Target: a uniaxial stress of -1.6 GPa for Ti3W4 (Fmmm), within 0.3 GPa. I vary the strain along [001] under uniaxial stress and calculate with PBE, using VASP. The available settings are -1.6, -0.8, +0.8 and +1.6 %, and nothing in between.

I begin with +0.8 % and get 1.5 GPa.
I need to correct a value that is too high. Given that more stretching needs more tensile stress, the setting to try is -1.6 %. It yields -3.1 GPa.
Drawing a straight line through the last two results, I expect the target at about -0.82 %. At -0.8 %, the nearest setting, the result is -1.5 GPa.
That is within the tolerance, so I stop here.